Calculations with LDA in CP2K 2026.2 are used to find the pressure at which the maximum zone-centre phonon frequency without LO shift of ZrO2 (fluorite) comes to 634.6 cm⁻¹, within 2.0 cm⁻¹. The choice is limited to 0, 4, 8, 12 and 16 GPa, since these are the only settings at which runs can be made.

The result of the first run, at 0 GPa, is 587.2 cm⁻¹.
The first run used a setting at one end of the available range, and its result was too low. Only settings on one side of it remain, so the next run uses 8 GPa, which gives 613.1 cm⁻¹.
A linear estimate from the last two results places the target near 14.6 GPa, so the next run is at 16 GPa, the closest setting. It gives 635.6 cm⁻¹.
The target, 634.6 cm⁻¹, is reached within the tolerance, so the search ends.